Which of 12 crystals that contain lanthanum has a c-axis Drude plasma energy of 2.485 eV, within 0.100 eV? The candidates were calculated one at a time with r2SCAN in the unnamed plane-wave code to answer this. Earlier calculations give the volume per atom of every candidate, and these values are collected in the following table.

<table>
<tr><th>candidate</th><th>structure</th><th>volume per atom (Å³)</th></tr>
<tr><td>LaGa3Pt</td><td>I4mm</td><td>20.1</td></tr>
<tr><td>LaRhGe3</td><td>I4mm</td><td>19.9</td></tr>
<tr><td>LaAl2Sb2</td><td>P-3m1</td><td>27.2</td></tr>
<tr><td>LaCd2Ge2</td><td>P-3m1</td><td>25.0</td></tr>
<tr><td>LaC2</td><td>I4/mmm</td><td>17.1</td></tr>
<tr><td>LaRu2P2</td><td>I4/mmm</td><td>17.8</td></tr>
<tr><td>LaRu2Ge2</td><td>I4/mmm</td><td>18.8</td></tr>
<tr><td>LaRu2Si2</td><td>I4/mmm</td><td>17.9</td></tr>
<tr><td>LaAlGa</td><td>P-6m2</td><td>24.7</td></tr>
<tr><td>LaGa3Rh</td><td>I4mm</td><td>19.8</td></tr>
<tr><td>La2C</td><td>R-3m</td><td>28.2</td></tr>
<tr><td>LaGaRu</td><td>P4/nmm</td><td>23.0</td></tr>
</table>

The choice of candidates was guided by a trend seen earlier for crystals that contain lanthanum: where the volume per atom is larger, the c-axis Drude plasma energy is mostly lower.

LaCd2Ge2 is taken first, and its c-axis Drude plasma energy comes to 4.669 eV. Being too high, the result leads to La2C, a candidate with a larger volume per atom of 28.2 Å³. Its calculation gives 2.511 eV. This crystal meets the target within the tolerance and ends the search.